### Search for a chosen density among crystals that contain indium

Which of 9 crystals that contain indium has a density of 5.23 g/cm³, within 0.07 g/cm³? The density is calculated for one candidate at a time, with LDA in GPAW.

The mean atomic mass is already available for each candidate. It is shown in the table.

```
candidate,mean atomic mass (u)
In2TeS (Ama2),97.32
AlInP2 (R3m),50.94
AlGa2InP4 (P3m1),50.64
Al2GaInN4 (Pm),36.82
Ga3InP4 (P-43m),55.99
In4AsP3 (P-43m),78.39
AlGa2InSb2As2 (Cm),84.33
Al3InSb4 (P-4m2),85.35
GaIn7As8 (Pm),92.05
```

Among crystals that contain indium, a higher mean atomic mass mostly goes with a higher density, according to earlier results. The search made use of this.

First, Ga3InP4 is tried. It gives a density of 4.40 g/cm³. The result is below the target. So the next candidate has a higher mean atomic mass: In4AsP3, at 78.39 u. It gives 5.16 g/cm³. This crystal is the one sought. The search needed two runs in total.